Using PET-OMat-S in UPET 0.3.1, the Young's modulus is calculated candidate by candidate until one of the 11 crystals that contain tantalum comes within 10 GPa of 149 GPa.

The table below lists the formation energy of each candidate, taken from earlier calculations.

```
candidate           formation energy (eV/atom)
Zr4Ta2NiGe2 (Amm2)                       −0.41
Ti2TaNbW4 (P2/m)                         −0.02
La2TaNbN4 (P-6m2)                        −1.24
Ta8Co3Ni (P422)                          −0.24
Ta6CN2 (P-31c)                           −0.85
Ta2NbV2C5 (Immm)                         −0.51
ZrTaC2 (P4/mmm)                          −0.80
Ti2TaRu3 (P4/mmm)                        −0.61
Hf6TaSi7 (C2/m)                          −0.49
Ta3NbN2 (P3m1)                           −0.83
TiTaAlMo (F-43m)                         −0.22
```

The choice of candidates follows a pattern seen in earlier results for crystals that contain tantalum: a higher formation energy mostly comes with a lower Young's modulus.

Starting with ZrTaC2, the calculation gives 454 GPa. Too high. The search turns to Ti2TaNbW4, whose formation energy of −0.02 eV/atom is higher, and finds 147 GPa. That makes it the crystal sought, and the search stops after two runs.